### Identification of a crystal with a given volume per atom from among crystals of three elements

From 8 crystals of three elements, a crystal is to be identified whose volume per atom is 26.7 Å³, within 0.4 Å³. The volume per atom is obtained one candidate at a time from r2SCAN calculations in VASP.

Already known for all candidates is the mean atomic mass, listed in the table below.

| candidate | structure | mean atomic mass (u) |
|---|---|---|
| Al2SbP3 | P3m1 | 44.77 |
| Pb2SeS | P-3m1 | 131.36 |
| LaSb2As3 | P-6m2 | 101.20 |
| Cu4AgS4 | P-3m1 | 54.48 |
| BaRh2Bi2 | I4/mmm | 152.22 |
| Ga3As2P | Cmc2_1 | 65.00 |
| K2SnI6 | P2_1/c | 106.48 |
| FeCoNi2 | P-3m1 | 58.04 |

The choice is guided by earlier results for crystals of three elements: where the mean atomic mass is higher, the volume per atom is mostly larger as well.

1. The first candidate is K2SnI6, whose volume per atom comes out as 42.6 Å³.
2. Since the value is too high, a candidate with a lower mean atomic mass is chosen, namely Al2SbP3 (44.77 u). The calculation gives 23.7 Å³.
3. A straight line through the last two results puts the target at a mean atomic mass of about 54.57 u. Of the crystals left, Cu4AgS4 comes nearest, with 54.48 u. It gives 16.8 Å³.
4. The result for Cu4AgS4 moved away from the target, contrary to the rule of thumb. The mean atomic mass is therefore not all that determines the result. The search continues. To raise the result, the search moves to a higher mean atomic mass: LaSb2As3, with 101.20 u, gives 26.5 Å³.

This crystal therefore satisfies the condition, and the search ends after four runs.